### The lattice parameter a of AlIn2Sb2As (Imm2) as a function of the pressure

The question here is which pressure brings the lattice parameter a of AlIn2Sb2As (Imm2) to 4.3586 Å within 0.0070 Å, and we address it with r2SCAN in VASP. Only the settings 0, 1.5, 3 and 4.5 GPa were available for the calculations, and any answer must be drawn from them.

The search opens with a run at 4.5 GPa, which gives 4.3088 Å.

The value so far was too low. Because pressure usually shortens the lattice parameters, the next run used 1.5 GPa, which gave 4.3742 Å.

The target lies between the results at 1.5 GPa and 4.5 GPa, so the next run is at 3 GPa, between the two. It gives 4.3398 Å.

The target of 4.3586 Å falls between the results for 1.5 GPa and 3 GPa, and since no setting lies between these two, the search stops here without success. Of the pair, 1.5 GPa comes closest, at 4.3742 Å. A linear estimate between the two gives about 2.2 GPa.

The table below lists every run described above, in the order in which it was made.

```
pressure (GPa)   a (Å)
4.5             4.3088
1.5             4.3742
3               4.3398
```